The question is which of these 10 crystals that contain germanium has a band gap of 0.7 eV, within 0.1 eV. The band gap is calculated with LAK in VASP, one candidate at a time.

The table lists the mean nearest-neighbour distance for each candidate, as obtained in earlier calculations.

| candidate | structure | mean nearest-neighbour distance (Å) |
|---|---|---|
| SiGe5 | P3m1 | 2.467 |
| SiGeO4 | P2_1 | 1.634 |
| Si3Ge2C | P3m1 | 2.171 |
| Si3Ge3Sn2 | P3m1 | 2.511 |
| Hf3GeO8 | Cmmm | 2.139 |
| TaSiGe | F222 | 2.582 |
| Si2GeSnO8 | Cmm2 | 1.817 |
| SiGe2 | I4_1/amd | 2.439 |
| NiGe2 | fluorite | 2.498 |
| GeSn | NiAs type | 2.966 |

For crystals that contain germanium, earlier results link a larger mean nearest-neighbour distance to a smaller band gap in most cases. This is used to pick the next candidate.

1. Starting with Hf3GeO8, the calculated band gap is 2.0 eV.
2. To bring the value down, the next candidate has a larger mean nearest-neighbour distance: SiGe2 (2.439 Å). The result is 1.0 eV.
3. A linear estimate from the last two points places the target near a mean nearest-neighbour distance of 2.529 Å. The nearest candidate left is Si3Ge3Sn2 (2.511 Å), which gives 0.0 eV.
4. The last result lies below the target. Going to a smaller mean nearest-neighbour distance, the choice is SiGe5 with 2.467 Å, giving 0.7 eV.

SiGe5 meets the target of 0.7 eV with 0.7 eV, after four runs.